Out of 12 crystals that contain germanium, I want one whose elastic constant C12 comes to 18 GPa within 3 GPa. The calculations use PET-MAD-S 1.6 in UPET 0.3.1, and I do them for one candidate at a time.

I collected the volume per atom of the candidates from earlier calculations in the following table.

| candidate | structure | volume per atom (Å³) |
|---|---|---|
| Ta4Ge3C | P-43m | 21.23 |
| Si4GeC5 | R3m | 10.66 |
| SiGe3 | P-4m2 | 22.13 |
| Ge2Sn2Se3S | R-3m | 24.16 |
| GePb5C2 | R3m | 25.86 |
| SiGe | R-3m | 21.39 |
| MgGeSn2N4 | I-4 | 14.20 |
| Cs2GeSnCl6 | P4/mmm | 32.05 |
| Si5Ge2C3 | I-4m2 | 13.80 |
| MoSiGe | I4mm | 14.12 |
| Si7Ge2Sn | R3m | 21.97 |
| SiGeC6 | P-4m2 | 8.26 |

Earlier results for crystals that contain germanium show that those with a larger volume per atom mostly have a lower elastic constant C12. This relation guides the choice among the candidates.

I began with Si4GeC5. Its elastic constant C12 comes out as 92 GPa.

Since the result is above the target, I picked a crystal with a larger volume per atom: GePb5C2, at 25.86 Å³. It gives 30 GPa.

That is too high, so the next candidate should have a larger volume per atom. I chose Cs2GeSnCl6, whose volume per atom is 32.05 Å³. It gives 12 GPa.

I am closing this search without a match after three runs. To reach 18 GPa, the results and the search rule put the required volume per atom between 25.86 Å³ and 32.05 Å³, and I have no untried candidate in that interval. The nearest result came from Cs2GeSnCl6, with 12 GPa.